The target is a band gap of 1.64 eV, within 0.07 eV, among 10 crystals of space group R3m that contain phosphorus. Each candidate is calculated separately with r2SCAN+rVV10 in VASP. The crystal structures come from an earlier relaxation with PBEsol.

Each candidate comes with a known mean atomic mass, listed below.

\begin{tabular}{lr}
\hline
candidate & mean atomic mass (u) \\
\hline
BaHfPCl & 96 \\
Ga3In2P5 & 59 \\
In5As2P3 & 82 \\
Ga3PO7 & 32 \\
AlIn3P4 & 62 \\
Al4As3P & 45 \\
Al2AsP & 40 \\
GaInAsP & 73 \\
ScGaAsP & 55 \\
In4Sb2AsP & 101 \\
\hline
\end{tabular}

For crystals of space group R3m that contain phosphorus, earlier results link a higher mean atomic mass to lower values of band gap in most cases, which guides the choice of candidate.

First comes In5As2P3, which gives 0.59 eV. Too low. Moving to a lower mean atomic mass, the next candidate is AlIn3P4 (62 u), which yields 1.53 eV. Linear estimate from the last two results: a mean atomic mass of about 60 u. Next is Ga3In2P5, nearest at 59 u, giving 1.20 eV. Moving to Ga3In2P5 took the result away from the target, so the mean atomic mass is only a rough guide. The search goes on. A lower mean atomic mass is needed, and ScGaAsP (55 u) is calculated next, returning 0.99 eV. Against the rule of thumb, ScGaAsP moved the result away from the target. The mean atomic mass alone does not decide, and the search continues. Since the result is too low, we move to Al2AsP, whose mean atomic mass of 40 u is lower. Its result is 1.60 eV. That meets the target of 1.64 eV, and the search stops after five runs.